Which of the crystals that contain gold has the Debye temperature I need

Which of these 14 crystals that contain gold has a Debye temperature of 234.18 K, within 5.00 K? I calculated the Debye temperature with PET-OMAD-S in UPET 0.3.1, one candidate at a time.

For each candidate, the volume per atom from earlier calculations is as follows.

```
candidate       structure  volume per atom (Å³)
AuPdSn             I4/mmm                 18.44
Mg2AlGaAu4          P-3m1                 17.70
AuSn            NiAs type                 22.49
MgZnAu6            P4/mmm                 16.45
AuSb2                Pa-3                 24.76
In7Cu2Ag2Au            P2                 19.97
InAg6Au            P4/mmm                 17.19
AuPdSnSb             P3m1                 21.23
MgAuSn       half-Heusler                 21.97
CuAuPdSn2            P3m1                 18.62
LuAu2              I4/mmm                 19.45
In2AuSb2              P-1                 24.61
Cu5AuSn2             Amm2                 14.74
Mg4AuRh3            Im-3m                 15.09
```

In earlier results for crystals that contain gold, the Debye temperature is mostly lower when the volume per atom is larger. This trend guides the choice.

First candidate: CuAuPdSn2, with 165.43 K.

Too low. I moved to Cu5AuSn2, whose volume per atom is smaller at 14.74 Å³, and got 237.23 K.

That is close enough to 234.18 K, so the search ends with this crystal.